**Locating the pressure at which TiOF2 (P4/mmm) reaches a set lattice parameter c**

Using UPET 0.3.1 with PET-OMAD-S, we vary the pressure for TiOF2 (P4/mmm) until its lattice parameter c comes to 3.654 Å, within 0.002 Å. The setting can take the values 0, 1.5, 3, 4.5 and 6 GPa, and runs at intermediate settings are not possible.

A first run at 0 GPa yields 3.663 Å. The value so far is too high. Since pressure usually shortens the lattice parameters, the next run moves to 3 GPa. It gives 3.645 Å. The straight line through the last two results meets the target at roughly 1.5 GPa. Running at the nearest setting, 1.5 GPa, gives 3.654 Å. This is within the tolerance, so the search stops here.